I search 13 crystals that contain caesium for a minimum direct gap of 1.662 eV, within 0.100 eV. Each candidate gets its own PBEsol+D3 calculation in GPAW. The mean nearest-neighbour distance of each candidate is known from earlier calculations and appears in the table below.

```
candidate          structure  mean nearest-neighbour distance (Å)
CsSrCl3     cubic perovskite                                3.017
CsNa2Sb              Heusler                                3.430
CsNa2As              Heusler                                3.301
Cs2CdPbF6              Fm-3m                                2.442
CsCdCl3     cubic perovskite                                2.804
CsPbI3      cubic perovskite                                3.355
Cs2CdPbI6              Fm-3m                                3.205
CsPbF3      cubic perovskite                                2.586
CsKICl                P4/mmm                                3.422
CsNa2Bi              Heusler                                3.489
CsCdI2Br                Pmmm                                3.063
CsPbCl3     cubic perovskite                                3.022
Cs2CdPbCl6             Fm-3m                                2.846
```

Earlier results for crystals that contain caesium show that those with a larger mean nearest-neighbour distance mostly have a smaller minimum direct gap, and I use that to guide the choice.

For CsNa2Sb, the first candidate, the minimum direct gap comes out at 0.912 eV. Too low, so I move to a smaller mean nearest-neighbour distance. CsNa2As has 3.301 Å and comes out at 0.654 eV. CsNa2As goes the wrong way, contrary to the rule of thumb. The mean nearest-neighbour distance alone does not decide the result. Since the result lies below the target, I pick CsCdI2Br, whose mean nearest-neighbour distance is smaller at 3.063 Å. It gives 1.367 eV. Going by a straight line through the last two results, the target lies near a mean nearest-neighbour distance of 2.965 Å. The closest remaining candidate is CsSrCl3, at 3.017 Å, which gives 5.217 eV. Since the result lies above the target, I pick CsPbCl3, whose mean nearest-neighbour distance is larger at 3.022 Å. It gives 1.674 eV. This lies within the tolerance, so the search ends with this crystal after five runs.